Among 10 crystals of space group Amm2, a crystal is sought whose minimum optical phonon frequency equals 163.0 cm⁻¹ to within 3.0 cm⁻¹. Candidates are calculated one after the other with PET-OMat-S in UPET.

The bulk modulus of each candidate is known from earlier calculations and is listed below.

| candidate | bulk modulus (GPa) |
|---|---|
| Ga2In2SbP3 | 56 |
| ZrTiPdSi3 | 125 |
| Si7C | 96 |
| Si3Ge3SnC | 68 |
| TiTaCo12W2 | 224 |
| HfNbSi4 | 140 |
| TaNbN2 | 332 |
| Fe2CoNiPd2 | 155 |
| Ga3InSb4 | 42 |
| Si7Ge | 84 |

Within crystals of space group Amm2, earlier results show a higher minimum optical phonon frequency mostly accompanying a higher bulk modulus, which guides the selection.

Starting with Si7Ge, the calculation gives a minimum optical phonon frequency of 89.7 cm⁻¹.

The result lies below the target. Moving to a higher bulk modulus, the next candidate is TiTaCo12W2, at 224 GPa, and it gives 105.5 cm⁻¹.

Since the value is too low, a candidate with a higher bulk modulus follows, namely TaNbN2 with 332 GPa. The calculation gives 163.1 cm⁻¹.

The result matches the target of 163.0 cm⁻¹, so this is the crystal that was looked for.